### A crystal with the wanted bulk modulus among crystals of space group R-3m that contain antimony

Among 9 crystals of space group R-3m that contain antimony, I looked for one with a bulk modulus of 46.5 GPa, within 3.0 GPa, calculating one at a time with PBEsol in VASP. From calculations done before, the volume per atom of each candidate is as follows:

| candidate | volume per atom (Å³) |
|---|---|
| Sb | 29.872 |
| Rb2KAu3Sb2 | 31.613 |
| GeSb2Te2Se2 | 26.020 |
| Ca2SbI | 33.430 |
| InSb | 27.523 |
| AlSbN2 | 11.580 |
| NaSbTe2 | 30.878 |
| Mg6SbAs3 | 24.589 |
| NaSbN2 | 12.575 |

Among crystals of space group R-3m that contain antimony, a larger volume per atom has mostly gone with a lower bulk modulus in earlier results. That steered which candidate I picked next.

Starting with NaSbN2, I got a bulk modulus of 109.6 GPa. With the result too high, Mg6SbAs3 came next because of its larger volume per atom (24.589 Å³). It gave 48.4 GPa. Since this is within the tolerance, this crystal is the answer, found after two runs.